Using GLLB-SC in GPAW, we searched for the pressure at which the band gap of Na2PtO6 (R-3) equalled 2.36 eV within 0.02 eV. Before these calculations, the crystal structures had been relaxed with PBE. Calculations were limited to the settings 0, 1.5, 3 and 6 GPa.

The search started with a run at 0 GPa, which gave 2.02 eV. With the first run at the end of the available range and its result too low, every remaining candidate lay on one side. We took 1.5 GPa next and obtained 2.12 eV. According to a straight line through the two latest points, the target lay near 5.1 GPa. A run at 6 GPa, as close to this as possible, gave 2.35 eV. With the result inside the tolerance around the target of 2.36 eV, the search finished after three runs.

The table below lists every run described above, in the order in which it was carried out.

| pressure (GPa) | band gap (eV) |
|---|---|
| 0 | 2.02 |
| 1.5 | 2.12 |
| 6 | 2.35 |